We look among 12 films that contain niobium for one with a density of states near the Fermi level of 0.488 states/eV per atom, to within 0.030 states/eV per atom. Each candidate is calculated separately with PBE in VASP.

Earlier calculations give the following values of mean nearest-neighbour distance for the candidates:

```
candidate,crystal structure,film,mean nearest-neighbour distance (Å)
Ta2NbCN2(010),Amm2,4.6 Å,2.011
NbZn3(111),Cu3Au type,4.5 Å,2.593
TiNbSi4(110),F222,4.2 Å,2.502
Hf2NbN3(10-10),P-3m1,8.3 Å,2.116
NbSiC2(11-20),R3m,9.6 Å,1.916
Nb3Ni2(110),–,"12 Å, Ni at the surface",2.568
TiNbN2(11-20),P-6m2,7.3 Å,2.078
Ta2Nb4C3(10-10),–,"8 Å, Ta at the surface",2.149
NbW2(001),I4/mmm,14.5 Å,2.723
NbVO4(100),Imm2,6.0 Å,1.850
Nb3ZnNi(110),I4mm,4.7 Å,2.557
Nb3W(110),Fm-3m,6.9 Å,2.784
```

We rely on a trend seen earlier for films that contain niobium: where the mean nearest-neighbour distance is larger, the density of states near the Fermi level is mostly higher as well. This helps decide which candidate comes next. Run 1: TiNbSi4(110), giving 0.757 states/eV per atom. That is above the target, so the next candidate should have a smaller mean nearest-neighbour distance: Hf2NbN3(10-10), whose mean nearest-neighbour distance is 2.116 Å. It gives 0.465 states/eV per atom. This crystal falls within the tolerance of the target, so the search ends with it.